The search covers 11 crystals that contain tin and seeks a Debye temperature of 246 K, within 8 K. Each step is one PET-OMat-S calculation in UPET. From earlier calculations, the candidates have the following volumes per atom:

| candidate | structure | volume per atom (Å³) |
|---|---|---|
| ZnSn5Se5S | Pm | 29.48 |
| Zn3Pd3GeSn | Pm | 16.11 |
| ThPtSn | half-Heusler | 26.38 |
| CdMoSnO6 | P312 | 13.31 |
| HfGe2Sn | P-4m2 | 29.72 |
| InNiCuSn | Pmm2 | 17.78 |
| Ca2SnPI3 | P4/mmm | 34.54 |
| GaCu6Sn | P-6m2 | 13.53 |
| Ni2Cu3AgSn2 | Pmm2 | 14.68 |
| Ge7Sn3 | Imm2 | 27.48 |
| Si5Sn2 | R3m | 24.48 |

Earlier results for crystals that contain tin show that those with a larger volume per atom mostly have a lower Debye temperature. This guides the choice. Starting with ZnSn5Se5S, the calculation gives 144 K. Since the value is too low, the next candidate has a smaller volume per atom: InNiCuSn, with 17.78 Å³. Result: 207 K. Too low, so next a crystal with a smaller volume per atom: Ni2Cu3AgSn2, at 14.68 Å³. It gives 251 K. That is the crystal we were looking for, found after three runs.